# Search over strain along [001] under uniaxial stress for a specified volume per atom of TaNbSe5 (Cm)

Target for this series: a volume per atom of 32.6 Å³ for TaNbSe5 (Cm), within 0.1 Å³, by adjusting the strain along [001] under uniaxial stress. Calculations are done with PBE in VASP 6.6.1. Calculations could be carried out only at the following settings: -3, -1.5, 0, +1.5 and +3 %.

A first calculation was made at -3 %. It gave 31.2 Å³.

Since the value so far is too low and stretching a crystal usually gives it more volume, the search continued with -1.5 %. This run gave 31.6 Å³.

The result moved towards the target without reaching it. A run further on, at 0 %, gave 32.1 Å³.

The last two results, joined by a straight line, indicate roughly +1.5 %. At +1.5 %, the closest setting, the result was 32.6 Å³.

This result falls within the accepted tolerance around the target of 32.6 Å³. No further setting was tested.